**Screening crystals of space group I-4m2 for a given density**

Problem: which of 8 crystals of space group I-4m2 has a density of 4.71 g/cm³ within 0.20 g/cm³? The density is calculated one candidate at a time with PBEsol in GPAW.

The following table gives the known mean atomic mass of all candidates.

```
candidate   mean atomic mass (u)
Al3As2P                    43.63
In3As2N                    84.72
InCuAg2                    98.53
MgCdSi                     54.93
In3As2P                    87.55
ScTaSiGeO8                 37.88
MgCd2Se3                   81.01
PdPtSi                    109.86
```

The choice is guided by earlier results for crystals of space group I-4m2, in which a higher mean atomic mass was mostly accompanied by a higher density.

Starting with In3As2P, the calculated density is 5.36 g/cm³. Since the value lies above the target, MgCd2Se3 is chosen for its lower mean atomic mass of 81.01 u. It yields 4.92 g/cm³. The value is above the target, which calls for a lower mean atomic mass. Al3As2P, at 43.63 u, gives 3.28 g/cm³. The result falls short of the target. The next candidate has a higher mean atomic mass: MgCdSi (54.93 u), giving 4.23 g/cm³. For the target of 4.71 g/cm³, the results so far and the search rule place the mean atomic mass of the wanted crystal between 54.93 u and 81.01 u. None of the untried candidates falls within these bounds. The nearest value found was 4.92 g/cm³, for MgCd2Se3.